Search for a target band gap among crystals that contain bismuth

The question considered is which of 12 crystals that contain bismuth reaches a band gap of 0.883 eV, with a tolerance of 0.080 eV. The band gap is computed candidate by candidate, with LDA in PySCF. All calculations start from structures previously relaxed with r2SCAN+D3(BJ). For every candidate, the mean atomic mass is available in advance, as shown here.

```json
[
  {"candidate": "BiSbTe3 (R3m)", "mean atomic mass (u)": 142.7},
  {"candidate": "BiSb3S6 (Cm)", "mean atomic mass (u)": 76.7},
  {"candidate": "Bi5SbTe5Se4 (P3m1)", "mean atomic mass (u)": 141.4},
  {"candidate": "Bi2TeSe2 (R-3m)", "mean atomic mass (u)": 140.7},
  {"candidate": "Bi4Sb2Te9 (C2/m)", "mean atomic mass (u)": 148.5},
  {"candidate": "Bi2Te2Se (R-3m)", "mean atomic mass (u)": 150.4},
  {"candidate": "Bi5SbTe4S5 (Cm)", "mean atomic mass (u)": 122.5},
  {"candidate": "Hg3Bi2S2Cl8 (C2/m)", "mean atomic mass (u)": 91.2},
  {"candidate": "BiSbS3 (Cm)", "mean atomic mass (u)": 85.4},
  {"candidate": "Bi2Te2Se (Cm)", "mean atomic mass (u)": 150.4},
  {"candidate": "Bi2S3 (C2/m)", "mean atomic mass (u)": 102.8},
  {"candidate": "BiI3 (R-3)", "mean atomic mass (u)": 147.4}
]
```

The choice of candidate is guided by earlier results for crystals that contain bismuth: where the mean atomic mass is higher, the band gap is mostly smaller.

1. The first calculation, for BiSbTe3, yields 0.203 eV.
2. Too low, so the search moves to a lower mean atomic mass. Bi5SbTe4S5, with 122.5 u, gives 0.260 eV.
3. Since the result is below target, Bi2S3 is chosen for its lower mean atomic mass of 102.8 u. It gives 0.538 eV.
4. The straight line through the two most recent results reaches the target at a mean atomic mass of about 78.4 u. BiSb3S6, whose mean atomic mass of 76.7 u is nearest, yields 0.831 eV.

This crystal is the one that was sought, and the search ends here.